Finding a target ionisation energy among films that contain germanium

We look among 11 films that contain germanium for one with an ionisation energy of 4.605 eV, within 0.100 eV. The ionisation energy is calculated with PBE in Quantum ESPRESSO, one candidate after another. Earlier calculations provide the band gap of every candidate. These values are collected in the following table.

| candidate | crystal structure | film | band gap (eV) |
|---|---|---|---|
| CaAl2Ge2(11-20) | P-3m1 | 4.2 Å | 0.78 |
| Si2Ge(100) | C2/m | 11.8 Å, H-capped | 1.01 |
| SiGeO4(110) | C222_1 | 5.1 Å | 4.22 |
| CsGeCl3(11-20) | R3m | 7.7 Å | 3.24 |
| SiGeSn(010) | Cm | 4.2 Å, H-capped | 1.78 |
| Ge2SnTe2Se(11-20) | P3m1 | 6.3 Å | 0.60 |
| ZnGeAsP(11-20) | R3m | 8.0 Å | 0.27 |
| SrMoGeO6(11-20) | P312 | 10.3 Å | 2.20 |
| HfGeO4(100) | I-4m2 | 3.9 Å | 3.09 |
| ZrGeTe4(110) | Cmc2_1 | 7.7 Å | 0.45 |
| SiGe(0001) | R-3m | 19.4 Å, H-capped | 0.80 |

The search is guided by a trend seen in earlier results for films that contain germanium, namely that those with a larger band gap mostly also have a higher ionisation energy.

Starting with SiGeO4(110), we obtain an ionisation energy of 8.418 eV. Since the value is too high, we choose CaAl2Ge2(11-20), which has a smaller band gap of 0.78 eV. The calculation yields 4.379 eV. A linear estimate based on the last two points places the target at a band gap of roughly 0.97 eV. We therefore calculate Si2Ge(100), whose band gap of 1.01 eV is closest, and obtain 4.591 eV. The value for Si2Ge(100), 4.591 eV, meets the target of 4.605 eV. In total, three runs were needed.